Tuning the transverse strain of Si3Sn (P3m1) through the strain along [11-20] under uniaxial stress

The question here is which strain along [11-20] under uniaxial stress brings the transverse strain of Si3Sn (P3m1) to −0.41 % within 0.04 %. It is answered with PET-OMAD-S calculations in UPET. The choice is limited to -1.6, -0.8, +0.8 and +1.6 %, because runs were possible only at these settings.

The first run, at −0.8 %, gives 0.20 %. Up to this point the value was too high. It is known that a crystal that is stretched in one direction usually shrinks across it, so the search moved to +1.6 % and obtained −0.43 %. This is within the tolerance, so the search ended after two runs. Exactly −0.41 % would lie at about +1.524 %, based on interpolation between the runs.